**Picking from crystals that contain iron by longitudinal speed of sound**

Target longitudinal speed of sound: 5.4 km/s, within 0.1 km/s. Candidates: 15 crystals that contain iron. Calculated one by one, MACE-MPA-0, MACE. Mean nearest-neighbour distance of the candidates, from earlier calculations:

```
candidate,structure,mean nearest-neighbour distance (Å)
FeNi2Pt,Imma,2.601
SrCaFe4As4,Cmmm,2.484
TaFeO4,P2_1/c,1.994
ZnCdFeNi,Pmm2,2.608
MnFeCo2,P4/mmm,2.469
Fe3Ni4Pt,I4/mmm,2.555
FeNi5PdRe,P4/mmm,2.557
AlFe3C,Pm-3m,2.028
FeNiRu2,C2/m,2.592
FeCoNi2,I-4m2,2.513
SmGa2FeNi,I-4m2,2.570
Ga3Fe3N4Cl4,Imm2,2.077
MnFe7B4,Cmm2,2.141
Sc2Zn4FeGe2,I4/mmm,2.592
NbFeO4,Cmmm,2.010
```

Among crystals that contain iron, earlier results link a larger mean nearest-neighbour distance to a lower longitudinal speed of sound in most cases. The choice follows this.

Started with NbFeO4. Got 7.8 km/s.

Too high. Next comes FeCoNi2, whose mean nearest-neighbour distance is larger at 2.513 Å. Its result is 6.1 km/s.

The value is too high. With a larger mean nearest-neighbour distance of 2.601 Å, FeNi2Pt is next and gives 5.4 km/s.

The crystal we looked for is found. The search ends.